Which biaxial strain in the (110) plane brings the volume per atom of Ba2ZrTiO6 (P4/mmm) to 13.550 Å³ within 0.040 Å³? PET-OMat-S+D3(BJ) runs in UPET decide it. Only -2, -1, 0, +1 and +2 % are available as settings.

Start at 0 %, giving 13.933 Å³. Value too high. Because stretching a crystal usually gives it more volume, the search moves to -2 %. Result: 13.554 Å³. That meets the target of 13.550 Å³ within tolerance after two runs. Search complete.